### Screening crystals that contain yttrium by effective electron mass

Which of the 8 crystals that contain yttrium reaches an effective electron mass of 0.39 mₑ, within 0.01 mₑ, follows from calculations with LDA in CP2K, run for one candidate at a time.

The following table gives the minimum direct gap of each candidate from earlier calculations.

```
candidate         structure  minimum direct gap (eV)
YAlN2                 P-6m2                      0.6
Y2ScGaN4               R-3m                      1.3
Y2Al2GaN5               R3m                      2.3
YSbO4              I4_1/amd                      2.4
Y2In5N7                R-3m                      0.9
YAlO3      cubic perovskite                      3.4
Y2Ga5N7                R-3m                      1.0
Y3GaN4                P-43m                      0.4
```

In earlier results for crystals that contain yttrium, the effective electron mass is mostly larger when the minimum direct gap is larger. The candidates are chosen with this in mind.

1. Starting with Y2In5N7, the search obtains 0.13 mₑ.
2. Since the value lies below the target, the search picks YSbO4, whose minimum direct gap of 2.4 eV is larger. It gives 0.39 mₑ.

With this match, the search concludes after two runs.